To find the strain along [0001] under uniaxial stress at which InCuO3 (R3m) has a mean nearest-neighbour distance of 1.9574 Å (within 0.0009 Å), I ran SevenNet-l3i5 calculations in SevenNet 0.13.0. Runs are restricted to the following settings: -2.4, -1.6, -0.8 and 0 %.

Starting at −0.8 %, the result is 1.9548 Å. So far the value is too low. The next setting follows from the fact that stretching a crystal usually moves its atoms apart, which points to 0 %. Its result is 1.9591 Å. Settings −0.8 % and 0 % are neighbours, and their results enclose 1.9574 Å. Neither is close enough. The nearest result is 1.9591 Å, from 0 %. Drawing a straight line between the two, the target would be reached near −0.32 %.